For Sc5In2N7 (C2/m), we seek the biaxial strain in the (001) plane that yields a mean nearest-neighbour distance of 2.2205 Å to within 0.0020 Å, by means of PBEsol calculations in VASP. The search is restricted to the discrete settings -2.25, -1.5, -0.75 and 0 %.

An initial run at 0 % yields 2.2323 Å. The present value is too high. Because stretching a crystal usually moves its atoms apart, the appropriate next setting is -0.75 %, and this yields 2.2215 Å. The result agrees with 2.2205 Å to within the tolerance, so the search ends here, after two runs in total.